Surface energy among films with (111) faces that contain platinum

This search looks for a crystal among 9 films with (111) faces that contain platinum whose surface energy comes to 1.24 J/m², to within 0.04 J/m². Each is calculated in turn with PBEsol in VASP 6.6.1.

For each candidate, mean nearest-neighbour distance is already known from earlier calculations:

```
candidate   crystal structure    film  mean nearest-neighbour distance (Å)
AgPt3(111)         Cu3Au type   9.1 Å                                 2.75
Ag3Pt(111)         Cu3Au type   9.3 Å                                 2.80
TiPt3(111)         Cu3Au type   4.5 Å                                 2.57
PtRu3(111)         Cu3Au type   8.8 Å                                 2.60
PrPt3(111)         Cu3Au type   4.7 Å                                 2.79
ZnPt3(111)         Cu3Au type   6.7 Å                                 2.70
InPt3(111)         Cu3Au type  11.5 Å                                 2.78
Fe3Pt(111)         Cu3Au type   6.4 Å                                 2.57
MnPt3(111)         Cu3Au type   4.5 Å                                 2.69
```

For films with (111) faces that contain platinum, a larger mean nearest-neighbour distance has mostly gone with a lower surface energy in earlier results. That trend steers the selection.

Starting point AgPt3(111), result 1.51 J/m². This is too high, so a crystal with a larger mean nearest-neighbour distance comes next: PrPt3(111), whose mean nearest-neighbour distance is 2.79 Å. It gives 1.48 J/m². The result is above target, so Ag3Pt(111), with a larger mean nearest-neighbour distance of 2.80 Å, is next. It gives 1.19 J/m². Search closed without a match. From the results so far and the selection rule, the wanted crystal should have a mean nearest-neighbour distance between 2.79 Å and 2.80 Å, but none of the untried candidates falls in that range. Closest result: 1.19 J/m² for Ag3Pt(111).